# Search over pressure for a given lattice parameter a of CoSe (NiAs type)

The question addressed here is at which pressure the lattice parameter a of CoSe (NiAs type) comes to 3.538 Å, allowing a deviation of 0.003 Å. Calculations with PBEsol, run in GPAW, are used to answer it. Runs can be carried out at 0, 2, 4 and 8 GPa and at no other settings.

The first run, at 4 GPa, gives 3.526 Å. The value so far was too low, and since pressure usually shortens the lattice parameters, the search moved to 2 GPa, which gave 3.540 Å. The result falls within the tolerance around the target 3.538 Å, which ended the search after two runs.